At what pressure does the volume per atom of HfW3Mo2N6 (C2/m) equal 9.961 Å³ to within 0.010 Å³? This is determined by LDA calculations in SIESTA. The set of permitted settings is restricted to 0, 2, 4 and 6 GPa.

At 0 GPa the calculation yields 9.983 Å³. The setting 2 GPa is chosen next, since the value so far is too high and pressure lowers the volume per atom. The calculation at 2 GPa gives 9.933 Å³. Between the neighbouring settings 0 GPa and 2 GPa the result passes 9.961 Å³, yet both results lie outside the tolerance. The best available setting is 0 GPa, giving 9.983 Å³. A linear estimate puts the target at roughly 0.9 GPa.